**The search for a specified maximum zone-centre phonon frequency without LO shift among crystals of three elements**

Among 14 crystals of three elements, we seek one with a maximum zone-centre phonon frequency without LO shift of 323.3 cm⁻¹ (within 20.0 cm⁻¹). Candidates are calculated singly, with PBE in VASP 6.6.1, until one meets this. Previous calculations provide the bulk modulus of each candidate, and the table below gathers them together.

| candidate | structure | bulk modulus (GPa) |
|---|---|---|
| TlPbI3 | cubic perovskite | 15.3 |
| AlNi2Sb | Pmm2 | 118.3 |
| HfWO4 | Cmmm | 233.8 |
| Y2Sc3N5 | Immm | 177.7 |
| ZrWGe | P3m1 | 142.5 |
| HfVO4 | Pc | 197.1 |
| In4Sb3P | Pmm2 | 40.8 |
| Al2CoRu | P4/mmm | 188.5 |
| Ti3GaN4 | Pm-3m | 246.2 |
| Al5As2P3 | R3m | 76.2 |
| LaFe3Si2 | P6/mmm | 132.6 |
| MgZnSe2 | Cmmm | 46.2 |
| TiAl2Ag | Heusler | 94.5 |
| Ta2AsP | P-6m2 | 186.9 |

Earlier results for crystals of three elements show that those with a higher bulk modulus mostly have a higher maximum zone-centre phonon frequency without LO shift. This guides the choice of the next candidate.

Starting with LaFe3Si2, we obtain a maximum zone-centre phonon frequency without LO shift of 404.1 cm⁻¹. Since the value exceeds the target, the next candidate should have a lower bulk modulus. This is TiAl2Ag, at 94.5 GPa, which yields 278.6 cm⁻¹. Assuming a straight line through the last two results gives an estimated bulk modulus of 108.1 GPa. Of the candidates still open, AlNi2Sb, with 118.3 GPa, is closest. It gives 312.0 cm⁻¹. Since this agrees with 323.3 cm⁻¹, the crystal sought has been found, after three runs.